Among 9 crystals that contain titanium, you look for a mean nearest-neighbour distance of 2.7070 Å, with a tolerance of 0.0200 Å. The calculations run one by one in VASP with AM05.

For each candidate you already know the mean atomic mass, as listed here.

| candidate | structure | mean atomic mass (u) |
|---|---|---|
| Ti3Co3SiGe2 | P-6 | 55 |
| TiWC2 | R-3m | 64 |
| ZrTiV2Si8 | C222 | 39 |
| Ti2TaVSi4 | Pmmm | 55 |
| TiPt | CsCl type | 121 |
| Sr2ZrTiO6 | P4mm | 41 |
| TiIrRuGe | P4mm | 103 |
| ZrTiPb2O6 | R3m | 65 |
| TiSiO4 | I-4m2 | 23 |

We pick candidates with a simple rule that holds for crystals that contain titanium: a higher mean atomic mass usually comes with a larger mean nearest-neighbour distance.

First you compute ZrTiV2Si8 and get 2.5044 Å.

The value is too low. Next is TiWC2, whose mean atomic mass of 64 u is higher, and the result is 2.1492 Å.

The result for TiWC2 moves away from the target, against the rule of thumb, so the mean atomic mass is not all that counts. The search continues. To raise the value, you take TiPt, with a higher mean atomic mass (121 u), and obtain 2.7153 Å.

That matches the target of 2.7070 Å, and the search ends after three runs.